The question for this part of the work was which of 12 crystals of two elements reaches a Fermi velocity of 3.51 ×10⁵ m/s, within 0.10 ×10⁵ m/s. We answered it with PBE calculations in PySCF 2.15.1, one candidate after another. The geometries entering these calculations come from an earlier relaxation with PBE+D3(BJ).

Below, each candidate appears with its mean atomic mass, which was available from the outset.

| candidate | mean atomic mass (u) |
|---|---|
| TiSe2 (CdI2 type) | 69 |
| MoS2 (R-3m) | 53 |
| NbTe2 (CdI2 type) | 116 |
| GaS (NiAs type) | 51 |
| InSb (P4/nmm) | 118 |
| PtBi2 (I4/mmm) | 204 |
| VSe2 (CdI2 type) | 70 |
| MoS2 (CdI2 type) | 53 |
| PtSb2 (I4/mmm) | 146 |
| PtAs2 (I4/mmm) | 115 |
| CuSe (P4/nmm) | 71 |
| PtPb2 (I4/mmm) | 203 |

Among crystals of two elements, a higher mean atomic mass has generally gone together with a higher Fermi velocity in earlier results, so the search was steered accordingly.

Our starting point was PtPb2, for which the calculation gave 7.57 ×10⁵ m/s. With the value above the target, we moved to VSe2, whose mean atomic mass of 70 u is lower, and found 3.56 ×10⁵ m/s. The search therefore stopped with this crystal as the one being looked for.